Finding the share of Se replaced by S at which Sn3PbSe4 (Pm-3m) reaches the wanted transverse speed of sound

At what share of Se replaced by S does the transverse speed of sound of Sn3PbSe4 (Pm-3m) come to 2.24 km/s, within 0.01 km/s? The runs below, done with r2SCAN in the unnamed code, answer this. I should say that runs are possible at 0, 25, 50, 75 and 100 % and at nothing in between.

I started at 25 %, which gave 2.19 km/s. This is below the target, but a single run doesn't show which way to move. A second run at 50 % gave 2.24 km/s. This result is close enough to 2.24 km/s, so no further runs are needed. The search took two runs in total.